The question was which of 10 crystals that contain selenium reaches a longitudinal speed of sound of 3.41 km/s within 0.07 km/s, and we answered it by calculating one candidate at a time with PET-OMAD-S+D3(BJ) in UPET. The candidates and their known mean atomic mass are as follows.

```
candidate           mean atomic mass (u)
Mg2Cd2Te3Se (Fmm2)                  91.9
MgZnSe2 (P6_3mc)                    61.9
Cd3TeSeS (Pmm2)                     96.0
ZrHf3Si4Se4 (I4mm)                  87.9
Be3CdSe3S (R3m)                     51.1
Zn6Te2Se3S (C2)                     76.4
SbAsTe2Se (P2_1/m)                 106.2
SiGeSe2S2 (P1)                      53.8
ZnCu2SnSe2S2 (P1)                   66.7
Zn4Te3Se (Pmm2)                     90.4
```

Among crystals that contain selenium, a higher mean atomic mass has mostly gone with a lower longitudinal speed of sound in earlier results, and this guides which candidate to try.

1. A first calculation for ZrHf3Si4Se4 yields a longitudinal speed of sound of 5.32 km/s.
2. Too high, so a higher mean atomic mass was needed next. SbAsTe2Se, with a mean atomic mass of 106.2 u, yields 3.45 km/s.

This is within the tolerance, so the crystal sought has been found after two runs.